The problem is to find the strain along [11-20] under uniaxial stress at which the volume per atom of GaInSe2 (R3m) reaches 26.910 Å³, within 0.020 Å³. Calculations with PBE+D3(BJ) in GPAW are used to answer it. Only the settings 0, +1.2, +2.4 and +3.6 % may be used for runs. Intermediate values are not accessible.

The calculation at 0 %, our starting point, gives 26.632 Å³. As the value found so far is too low and stretching a crystal usually gives it more volume, the search continues with +2.4 %. The result at this setting is 26.917 Å³. This value is close enough to 26.910 Å³, and the search is complete after two runs.